Among 11 crystals of space group Cmcm, the workflow seeks one with a mean nearest-neighbour distance within 0.040 Å of 2.484 Å, calculating the mean nearest-neighbour distance with PBEsol in VASP for one candidate at a time.

The mean atomic mass of each candidate is already known:

| candidate | mean atomic mass (u) |
|---|---|
| K2AgAs | 65.2 |
| LiH2BrO | 21.0 |
| CsAu2Br3 | 127.8 |
| YGe | 80.8 |
| MnGa6 | 67.6 |
| Mn3Ga | 58.6 |
| BaMoO3 | 56.3 |
| MgNb2O5 | 36.3 |
| Al6Ni | 31.5 |
| FeHS2 | 30.2 |
| K2CuP | 43.2 |

Among crystals of space group Cmcm, earlier results show that a higher mean atomic mass mostly goes with a larger mean nearest-neighbour distance. This guides the choice of candidates.

BaMoO3 comes first and gives 2.147 Å. This is too low, so the next candidate has a higher mean atomic mass: YGe, with 80.8 u. It gives 2.794 Å. Linear estimate: mean atomic mass of about 69.1 u. Nearest remaining candidate: MnGa6 (67.6 u), giving 2.497 Å. The crystal therefore meets the target 2.484 Å, which completes the search.